**Solving for biaxial strain in the (0001) plane: the density of Li6TeO6 (R-3)**

At which biaxial strain in the (0001) plane does the density of Li6TeO6 (R-3) reach 3.34 g/cm³, within 0.01 g/cm³? PET-OMAD-S calculations in UPET 0.3.1 answer this. Runs are possible at 0, +1.2, +2.4 and +3.6 %, and at no other setting.

A first run at +2.4 % returns 3.25 g/cm³.

The current result is too low. We use the fact that stretching a crystal usually lowers its density and choose +1.2 % as the next setting. This run gives 3.30 g/cm³.

Through the last two results, a straight line hits the target near +0.2 %. At 0 %, the nearest setting we can use, we get 3.34 g/cm³.

We accept this result, since it falls within the tolerance around the target 3.34 g/cm³. The search ends after three runs.